# A screen of crystals of space group Cmcm that contain silicon by maximum zone-centre phonon frequency without LO shift

The search covers 11 crystals of space group Cmcm that contain silicon, looking for a maximum zone-centre phonon frequency without LO shift of 448.3 cm⁻¹ with a tolerance of 7.0 cm⁻¹. Each candidate is calculated separately with PBEsol in the unnamed code.

The table gives the known mean atomic mass of every candidate.

```
candidate  mean atomic mass (u)
LaSi                         83
LuSi                        102
MoSi2                        51
MgSiO3                       20
BaSi                         83
VSi2                         36
Si                           28
CaSi                         34
NbSi2                        50
YbSi                        101
TiSi2                        35
```

The choice is guided by earlier results for crystals of space group Cmcm that contain silicon: in these, a higher mean atomic mass mostly comes with a lower maximum zone-centre phonon frequency without LO shift.

The search opens with YbSi, at 377.2 cm⁻¹. With the result below the target, the search moves to a lower mean atomic mass and takes LaSi (83 u), which gives 331.8 cm⁻¹. The result for LaSi moved away from the target, against the rule of thumb, so the mean atomic mass is not all that matters. The search continues. A value that is too low calls for a lower mean atomic mass, so MoSi2, whose mean atomic mass is 51 u, is calculated next, giving 358.6 cm⁻¹. Since the result falls short of the target, the next choice is Si, whose mean atomic mass of 28 u is lower. It yields 528.3 cm⁻¹. Following a straight line through the two latest results, the target lies at a mean atomic mass near 39 u, so VSi2 (36 u), the nearest remaining candidate, is tried and gives 454.0 cm⁻¹. This crystal is the one sought, which ends the search after five runs.